# Setting the density of ZnS (zinc blende) by adjusting the share of Zn replaced by Mg

Which share of Zn replaced by Mg brings the density of ZnS (zinc blende) to 2.984 g/cm³, give or take 0.100 g/cm³? The calculations below, done with PET-MAD-S 1.6 in UPET, settle it. As for the grid, it covers 0, 25, 50, 75 and 100 % and nothing in between, since no other settings could be run.

The first run, at 75 %, gives 2.529 g/cm³.

Since the value is too low and a single point gives no direction, I tried 25 % next, which gives 3.562 g/cm³.

From a linear estimate through the last two runs, the target should be near 53 %. The closest available setting, 50 %, gives 3.030 g/cm³.

That matches 2.984 g/cm³ within tolerance, so the search is done.